The share of Sn replaced by Pb at which Cu2AuSn3 (Cm) reaches a target lattice parameter b

For Cu2AuSn3 (Cm), we search for the share of Sn replaced by Pb that gives a lattice parameter b of 4.301 Å within 0.002 Å. The calculations use PET-OMat-S in UPET 0.3.1. Calculations are possible at 0, 5.56, 8.33 and 16.67 % and at no intermediate or further settings.

The first run, at 5.56 %, gives 4.315 Å.

The value is too high. With only one run we cannot tell the direction, so we try 0 % as well and obtain 4.301 Å.

This lies within the tolerance of the target, so the search ends.